### Selection of crystals that contain phosphorus by volume per atom

For 14 crystals that contain phosphorus, the volume per atom is not yet known. The crystal that reaches 12.224 Å³, within 0.600 Å³, is located by calculating the candidates successively with LDA in ABINIT. The candidates, together with their known mean atomic mass, are as follows:

| candidate | mean atomic mass (u) |
|---|---|
| AlPO4 (P3_121) | 20.33 |
| GaPO4 (P3_121) | 27.45 |
| In2AsP (P-4m2) | 83.88 |
| MoP (WC type) | 63.46 |
| BPO4 (P3_121) | 17.63 |
| WP2 (I4/mmm) | 81.93 |
| BaIr2P2 (I4/mmm) | 116.74 |
| AlIn2AsP2 (I-4m2) | 65.58 |
| In3AsP2 (P3m1) | 80.22 |
| InB2PN2 (P3m1) | 32.57 |
| Al3AsP2 (P3m1) | 36.30 |
| LiZnP (half-Heusler) | 34.43 |
| WP (WC type) | 107.41 |
| KCdP (P4/nmm) | 60.83 |

The choice follows a trend seen in earlier results for crystals that contain phosphorus, in which a higher mean atomic mass mostly goes with a larger volume per atom. Starting with WP, one obtains a volume per atom of 14.003 Å³. As the result exceeds the target, the next candidate should have a lower mean atomic mass. In2AsP, with 83.88 u, gives 25.959 Å³. For In2AsP, the value departs from the target rather than approaching it, which shows that the mean atomic mass is not all that matters. The search goes on. Being too high, this result points to a crystal with a lower mean atomic mass. The choice falls on BPO4 (17.63 u), which yields 9.288 Å³. According to a linear estimate, a mean atomic mass of approximately 29.30 u should meet the target. The nearest of the remaining crystals is GaPO4, whose mean atomic mass is 27.45 u, and the calculation gives 12.232 Å³. Since this result is within the tolerance, the crystal in question is the one looked for.